## Locating a required maximum gap near the Fermi level among point defects in crystals that contain bismuth

From a set of 12 point defects in crystals that contain bismuth, a crystal with a maximum gap near the Fermi level of 1.59 eV, within 0.02 eV, is to be found. For this, rVV10 calculations in the unnamed code are carried out on one candidate after another.

The distance to the site's neighbours of each candidate is known from earlier calculations and is listed below.

```
candidate    crystal structure                      defect  mean distance to neighbours (Å)
Bi2S2O                  P4/nmm                     12.5% P                            2.621
GeBi2Te4                  R-3m  In-doped, cell of 28 atoms                            3.123
GeSnBi4Te8                C2/m   P-doped, cell of 28 atoms                            2.783
GeBi2Sb2Te7               P3m1  Sn-doped, cell of 36 atoms                            3.191
Bi2Te2S                   R-3m  Mg-doped, cell of 35 atoms                            2.880
Bi3SbTe5Se                  Cm  Hg-doped, cell of 40 atoms                            3.291
SiBi4Te7                 P-3m1  Pb-doped, cell of 48 atoms                            3.273
SrBi2O4                   C2/m  Cd-doped, cell of 28 atoms                            2.239
Bi2Te3                    R-3m  Mn-doped, cell of 35 atoms                            2.893
Bi4Sb2Te8S                C2/m  Mg-doped, cell of 30 atoms                            2.955
BiS2                      C2/m  Pb-doped, cell of 36 atoms                            2.971
GeBi4Te7                 P-3m1   S-doped, cell of 36 atoms                            2.819
```

For point defects in crystals that contain bismuth, the maximum gap near the Fermi level is mostly smaller where the distance to the site's neighbours is larger, according to earlier results. This relation informs the selection.

The search starts with Pb-doped BiS2, for which the calculation gives 0.89 eV.

To bring the result up, a candidate with a smaller distance to the site's neighbours is needed. The next calculation is for Cd-doped SrBi2O4, with a distance to the site's neighbours of 2.239 Å, and gives 1.58 eV.

The crystal thus meets the target of 1.59 eV, and the search concludes.